Search over biaxial strain in the (001) plane for a target mean nearest-neighbour distance of ScRu (CsCl type)

At which biaxial strain in the (001) plane does the mean nearest-neighbour distance of ScRu (CsCl type) come to 2.7735 Å? The tolerance is 0.0010 Å. Runs are done with PET-MAD-S 1.6 in UPET. Calculations can be done for -1, -0.5, 0, +0.5 and +1 % and for no other settings.

The search starts at 0 %, which gives 2.7672 Å. Stretching a crystal usually moves its atoms apart. The value so far is too low. So +1 % is tried next. It gives 2.7805 Å. The last two points on a straight line give about +0.47 % for the target. The run goes to +0.5 %, the nearest option, and gives 2.7740 Å. This is within the tolerance. The search ends here.